Which of 8 films with (001) faces has an ionisation energy of 5.46 eV, within 0.03 eV? To answer this, the candidates are calculated one at a time with r2SCAN+D4 in VASP. These calculations start from structures relaxed with r2SCAN. The table below lists the band gap of each candidate. These values come from earlier calculations.

| candidate | crystal structure | film | band gap (eV) |
|---|---|---|---|
| LiInSi2O6(001) | C2/c | 10.1 Å | 2.226 |
| MgH2(001) | rutile | 18.0 Å | 4.023 |
| InAs(001) | Pa-3 | 11.1 Å | 0.617 |
| CsI(001) | rock salt | 15.6 Å | 4.493 |
| BaCeO3(001) | Pnma | 12.4 Å | 2.296 |
| NaMgSb(001) | P4/nmm | 7.6 Å | 1.770 |
| YbTe(001) | rock salt | 6.2 Å | 2.327 |
| NaHS(001) | P2_1/m | 11.6 Å | 3.977 |

Earlier results for films with (001) faces show that those with a larger band gap mostly have a higher ionisation energy. This guides the choice.

The first calculation is for MgH2(001). Its ionisation energy is 5.68 eV. Since this is too high, NaHS(001) is chosen next. Its band gap, 3.977 eV, is smaller. It gives 5.47 eV. This crystal fits. Two runs were made in all.